**Search over biaxial strain in the (100) plane for a prescribed mean nearest-neighbour distance of Ga2AsP (P-4m2)**

The aim here is to find the biaxial strain in the (100) plane for which Ga2AsP (P-4m2) has a mean nearest-neighbour distance of 2.4036 Å, to within 0.0008 Å. Calculations were carried out with the unnamed plane-wave code at the r2SCAN level. Runs are available at -0.5, 0, +0.5 and +1 % and at no other settings.

At 0 %, the calculated value is 2.3995 Å. Because stretching a crystal usually moves its atoms apart, a result that is too low points towards +1 %. The calculation at that setting gives 2.4075 Å. The last two values, joined by a straight line, point to about +0.51 %. Since +0.5 % is the closest available setting, it was used next and gives 2.4036 Å. This lies within the tolerance, and the search ends here.

The table below lists all the calculations described above in the order in which they were carried out.

```
strain (%)  mean nearest-neighbour distance (Å)
0                                        2.3995
1                                        2.4075
0.5                                      2.4036
```